# Shortest interatomic distance of V3O5 (C2/c) as a function of pressure

The pressure at which the shortest interatomic distance of V3O5 (C2/c) equals 1.824 Å, to within 0.001 Å, is found by calculations in the unnamed plane-wave code with PBEsol. Runs can be carried out at 0, 0.3, 0.7, 1.5, 3 and 5 GPa and at no other setting.

The search begins at 0 GPa, where the value is 1.834 Å. The last result is too high, and pressure usually brings the atoms closer together. Accordingly, 0.3 GPa is tried next. It yields 1.833 Å. From the last two runs, a straight line puts the target near 3.00 GPa. Taking the closest setting, 3 GPa, gives 1.828 Å. Fitting a straight line to the last two runs gives roughly 5.16 GPa. The closest setting is 5 GPa, where the value is 1.824 Å. This meets the target 1.824 Å within the tolerance. The search ends, having taken four runs.